### Matching a wanted formation energy within a set of crystals of space group I4/m

Among 10 crystals of space group I4/m, a crystal with a formation energy of −1.9339 eV/atom, within 0.1000 eV/atom, is sought. The candidates are calculated individually with MACE-MPA-0 in MACE.

The table below lists the mean nearest-neighbour distance of each candidate, taken from previous calculations.

```
candidate  mean nearest-neighbour distance (Å)
Mg2ZrSnO6                                2.101
Sr2CaRuO6                                2.106
NbNi4                                    2.524
Ni4W                                     2.539
ScHf4N5                                  2.256
TiTaPb2O6                                2.162
Ca2HfRuO6                                2.102
Ca2TaRuO6                                2.090
Sr2SnPbO6                                2.200
Ca2NbSnO6                                2.138
```

Earlier results for crystals of space group I4/m show that those with a larger mean nearest-neighbour distance mostly also have a higher formation energy. This relation guides the choice of the next candidate.

The search starts with TiTaPb2O6, and the result is −2.3549 eV/atom. Being too low, the last result points to a larger mean nearest-neighbour distance. ScHf4N5, with 2.256 Å, is calculated next and gives −1.8865 eV/atom. With this result inside the tolerance, the crystal is identified and the search stops.